This search runs through 11 crystals of three elements one at a time, calculating the density with PBE+D3 in SIESTA 5.4.2, until one gives 2.20 g/cm³ within 0.06 g/cm³.

The candidates and their known mean atomic masses:

```
candidate  structure  mean atomic mass (u)
CaZn2P2        P-3m1                  46.6
Cd5Te4Se         R3m                 115.1
BaClF         P4/nmm                  63.9
In3BP4         P-43m                  59.9
Ga2SbAs        P-4m2                  84.0
GaInS2         P-6m2                  62.2
In2AsP         P-4m2                  83.9
LiBC        P6_3/mmc                   9.9
CdSiN2           R3m                  42.1
MgGeN2           R3m                  31.2
SnPbP2           R3m                  97.0
```

Previous results on crystals of three elements indicate that the density is mostly higher when the mean atomic mass is higher. This trend directs the search.

1. The first candidate is In3BP4. Its density comes out as 4.54 g/cm³.
2. The result exceeds the target. Next comes MgGeN2, whose mean atomic mass is lower at 31.2 u. Result: 4.19 g/cm³.
3. Above target, so the next candidate is LiBC, with a lower mean atomic mass of 9.9 u. It gives 2.17 g/cm³.

The search ends with this crystal.